Goal: a Young's modulus of 52 GPa, within 2 GPa, among 11 crystals of space group P3m1. Candidates are run singly with PBE+D3(BJ) in VASP 6.6.1. The mean nearest-neighbour distance of each candidate is known from earlier calculations and is listed below.

```
candidate	mean nearest-neighbour distance (Å)
ZrHfSn2S8	2.563
GeSnSe3S	2.609
ScInO3	2.065
LaGaTe3	2.841
Pb2I3Br	3.178
LaInTe3	2.941
LaAlTe3	2.814
ZrHfSe2S2	2.589
ZrAsBr	2.686
Ag4I3Cl	2.782
IrAsI	2.556
```

In earlier results for crystals of space group P3m1, the mean nearest-neighbour distance and the Young's modulus mostly move in opposite directions. A candidate with a larger mean nearest-neighbour distance is therefore expected to have a lower Young's modulus.

LaGaTe3 is calculated first and gives 36 GPa. The value is too low. ZrHfSe2S2, whose mean nearest-neighbour distance is smaller at 2.589 Å, gives 66 GPa. Estimating linearly, the target corresponds to a mean nearest-neighbour distance of about 2.707 Å. ZrAsBr, at 2.686 Å, is run next and gives 51 GPa. With this result inside the tolerance, this crystal is the answer. The search ends.